Biaxial strain in the (0001) plane as a control on the volume per atom of AlInO3 (R3)

For AlInO3 (R3), the question is which biaxial strain in the (0001) plane yields a volume per atom of 11.06 Å³ within 0.01 Å³. Calculations with PBEsol, carried out in Quantum ESPRESSO 7.5, provide the answer. No settings other than -1.5, -1, -0.5 and 0 % were considered in the runs.

A first calculation at 0 % gives a value of 11.21 Å³.
The current value is too high, and the physics offers a clear guide here: stretching a crystal usually gives it more volume. Following this, the search turns to −0.5 %, where the value is 11.14 Å³.
The last two runs, joined by a straight line, point to roughly −1.07 %. At −1 %, the closest setting available, the value is 11.06 Å³.
This meets the target of 11.06 Å³ within the tolerance, which concludes the search after three runs.